The biaxial strain in the (0001) plane at which Ti6AlSiC4 (P-6m2) reaches a chosen density

Problem: find the biaxial strain in the (0001) plane for which the density of Ti6AlSiC4 (P-6m2) is 4.34 g/cm³, within 0.01 g/cm³. Method: calculations with PBEsol, carried out in the unnamed code. Calculations can only be carried out at the following settings: 0, +1, +2 and +3 %.

At 0 %, the first calculation gives 4.47 g/cm³.

It is known that stretching a crystal usually lowers its density. Since the value so far is too high, this points the search toward +2 %, and that setting gives 4.34 g/cm³.

This is within the tolerance of the target, so the search ends here.